## Which of the crystals of space group I4/mmm has the band gap we want

The goal: among 12 crystals of space group I4/mmm, find a band gap of 3.7 eV. Within 0.2 eV is fine. The band gap comes from HSE06, run in VASP, candidate by candidate. Before these runs, the structures had already been relaxed, using PBEsol. First, the mean atomic mass. We already have it for all of them:

```
candidate      mean atomic mass (u)
InAu2                           170
Li2La2Ti3O10                     35
Na3Li2F5                         18
Li3PO4                           14
YSc2InN4                         44
Pb4Se3S                         137
Cs2AgBiCl6                       80
KCuO                             40
Pb4SeS3                         125
Ba2MnCu2Se2O2                    72
Li2As2C                          35
Pb4As2O                         142
```

We look at earlier results for crystals of space group I4/mmm. Those with a higher mean atomic mass mostly show a smaller band gap. So we choose with that in mind. Let's begin with KCuO. We get 2.9 eV. The value is too low, so we move to a lower mean atomic mass. We take Na3Li2F5 (18 u) and get 8.7 eV. Above target. Next is Li2La2Ti3O10, whose mean atomic mass is higher, at 35 u. We get 3.6 eV. Good. This is the crystal we wanted.